The target was a volume per atom of 11.4 Å³ for HfO2 (Pca2_1), with a tolerance of 0.1 Å³, and the setting to find was the biaxial strain in the (001) plane. All runs used SCAN in VASP 6.6.1. The calculations could only be run at 0, +1, +2 and +3 %.

Starting at 0 %, I got 10.9 Å³. With the result too low, I used the fact that stretching a crystal usually gives it more volume to pick the side of the next step. +1 % gave 11.0 Å³. Right direction, not far enough. The next run, further along at +2 %, gave 11.2 Å³. From a linear estimate based on the last two runs, the target lay at about +3.0 %. I used +3 %, the nearest setting available, and got 11.4 Å³. With that run inside the tolerance, the search was complete after four runs.